Here we have 11 crystals that contain silicon, and we want the one whose minimum direct gap is 2.18 eV, within 0.10 eV. We'll compute minimum direct gap candidate by candidate with r2SCAN in VASP. From earlier calculations we already know the volume per atom for every candidate. The table lists them.

```
candidate    structure  volume per atom (Å³)
CdCu2SiTe4        Ama2                  28.1
Mg4SiSnO8        F-43m                  10.4
Si5Ge3              Pm                  21.1
ZrHfSi2O8           Cm                  12.1
Cd2SiGeAs4         I-4                  24.6
MgSiSbAs    I2_12_12_1                  26.6
ZnSiAsP             Cc                  20.1
Hf3SiGe2N8          Pm                  14.1
SnSiO4            Imm2                  21.2
BaSiF6            P2/m                  13.7
GeSiC2          P6_3mc                  11.2
```

So to pick the next candidate, we lean on what earlier results show for crystals that contain silicon: those with a larger volume per atom mostly have a smaller minimum direct gap. We start with Si5Ge3, and its minimum direct gap comes out at 0.91 eV. This is too low. A crystal with a smaller volume per atom is next. This is Hf3SiGe2N8, with a volume per atom of 14.1 Å³. It gives 2.52 eV. The value being too high, the search turns to ZnSiAsP, which has a larger volume per atom (20.1 Å³). Its calculated value is 1.43 eV. If you put the results so far next to the rule that guided the search, the window for volume per atom is 14.1 Å³ to 20.1 Å³. That's where the crystal we're after should be. The trouble is that none of the remaining candidates lands there. Our nearest result is for Hf3SiGe2N8: 2.52 eV.